Using SIESTA 5.4.2 with PBEsol, runs at several settings were made to find the biaxial strain in the (001) plane at which the density of LiInTe2 (I-42d) is 4.698 g/cm³, within 0.007 g/cm³. Only the settings 0, +1.5, +3 and +4.5 % were available for the runs.

A first run was made at 0 % and gave 4.755 g/cm³. It is known that stretching a crystal usually lowers its density. As the current value was too high, this pointed towards +3 %, and that run returned 4.654 g/cm³. According to a straight line through the last two points, the target lies at about +1.7 %. The nearest setting that can be used is +1.5 %, which gives 4.700 g/cm³. That is within the tolerance, so this run concluded the search.